## Biaxial strain in its plane required for a given band gap of WSeS (single layer)

At which biaxial strain in its plane does WSeS (single layer) attain a band gap of 1.996 eV, within 0.030 eV? The question was addressed by a series of SCAN calculations in VASP. Of all conceivable settings, runs are possible only at -1, 0, +1 and +2 %.

The search was started at 0 %, where a value of 1.833 eV was obtained. As the result lies below the target and the trend is not yet known, a second point was calculated at +1 %, with the result 1.647 eV. A linear estimate from the last two results places the target near -0.9 %. The closest available setting is -1 %, which gave 1.977 eV. This lies within the tolerance, and the search was completed.